Which of 12 films with (001) faces has an electron affinity of 3.763 eV, within 0.100 eV? We calculate the electron affinity with PBE in GPAW, one candidate at a time. From earlier calculations we already know the band gap of every candidate, as the following table shows.

```
candidate,crystal structure,film,band gap (eV)
Sr2ZrHfO6(001),P2_1/c,8.8 Å,3.6
KF(001),rock salt,10.8 Å,5.2
ZrSO(001),P2_13,11.5 Å,2.0
ZnSnO3(001),C2/m,15.3 Å,1.6
CdSe2(001),Pa-3,13.5 Å,0.6
MgO(001),rock salt,4.2 Å,3.3
SrO(001),rock salt,13.0 Å,2.4
KNa2AuO2(001),Pnnm,4.0 Å,1.4
SrCuO2(001),Cmcm,8.0 Å,0.6
NaF(001),rock salt,11.7 Å,5.7
ZrO2(001),P2_1/c,8.0 Å,3.9
Hg2As3I(001),C2/c,4.2 Å,1.3
```

The choice is guided by earlier results for films with (001) faces, in which a larger band gap mostly goes with a smaller electron affinity.

The first candidate is Sr2ZrHfO6(001), and its electron affinity comes out as 2.176 eV. The result is too low. Going to a smaller band gap leads us to ZrSO(001) (band gap 2.0 eV), with a result of 2.910 eV. The value is too low. Hg2As3I(001), whose band gap is smaller at 1.3 eV, comes next and gives 3.744 eV. With this result inside the tolerance, the search stops here, after three runs.